The aim here is to find the share of In replaced by Sc that gives AlInTe2S (single layer) a lattice parameter a of 3.892 Å, within 0.002 Å. I ran the calculations with PET-MAD-S 1.6 in UPET. The settings are limited to 0, 33.3, 66.7 and 100 %, so any run has to use one of them.

I began with a run at 66.7 % and got 3.857 Å. The result lies below the target, but one run says nothing about the direction, so I added a run at 33.3 %. That gave 3.873 Å. Closer, but not yet there. Going further, to 0 %, gave 3.891 Å. So 0 % is the setting I was looking for: it gives 3.891 Å. The search ended after three runs.